## Finding the biaxial strain in the (001) plane that gives ScInCu2O4 (C2/m) a chosen minimum direct gap

We ask at which biaxial strain in the (001) plane the minimum direct gap of ScInCu2O4 (C2/m) reaches 1.510 eV, within 0.009 eV, and answer with LDA calculations in VASP. Runs are available at -3, -2, -1 and 0 % and at no other setting, so the answer must be one of these.

We begin at 0 %, which gives 1.386 eV. Our first choice is the setting at one end of the range, and the result is too low. Only one side is left to search. We continue with -1 %, which gives 1.456 eV. A straight line through the last two runs reaches the target at about -1.8 %. The nearest available setting is -2 %, which gives 1.512 eV. This is within the tolerance, so the search stops here.

We now collect the runs above in one table, keeping the order in which they ran.

| strain (%) | minimum direct gap (eV) |
|---|---|
| 0 | 1.386 |
| -1 | 1.456 |
| -2 | 1.512 |